Crystals of four elements: locating a target longitudinal speed of sound

Problem: find one of 14 crystals of four elements with a longitudinal speed of sound of 4.3 km/s, allowing 0.1 km/s. Calculations use SevenNet-l3i5 in SevenNet 0.13.0, one candidate at a time. Values of volume per atom for the candidates, known from earlier calculations, are given in the table.

| candidate | structure | volume per atom (Å³) |
|---|---|---|
| MnFe3CoPd3 | Pmm2 | 13.53 |
| Sr2TiPbO6 | P4mm | 15.06 |
| Ba2SrHf3O9 | P4/mmm | 14.63 |
| Mg4ZrGeO8 | C2/m | 11.51 |
| LaGa2BiO6 | P4/mmm | 11.93 |
| AlTlSeS | R3m | 22.85 |
| MgScInC | P-6m2 | 18.90 |
| In2Ni6BiSb | Pmm2 | 16.28 |
| LaTi2BiO6 | P4/mmm | 12.40 |
| Zn2Be2TeSe3 | Pmm2 | 21.95 |
| AlGa3In2As6 | P3m1 | 25.73 |
| Sc2GaInS6 | Cm | 22.31 |
| Lu2YAlN4 | R3m | 12.53 |
| MgAl4SnO8 | C2/m | 10.79 |

In earlier results for crystals of four elements, crystals with a larger volume per atom mostly have a lower longitudinal speed of sound. This rule, which applies to crystals of four elements, directs the search. We begin with MgAl4SnO8 and obtain 7.9 km/s. This result is too high. A crystal with a larger volume per atom is tried next. That is AlGa3In2As6, with a volume per atom of 25.73 Å³. It gives 4.3 km/s. The result meets the target of 4.3 km/s, so this is the crystal that was looked for.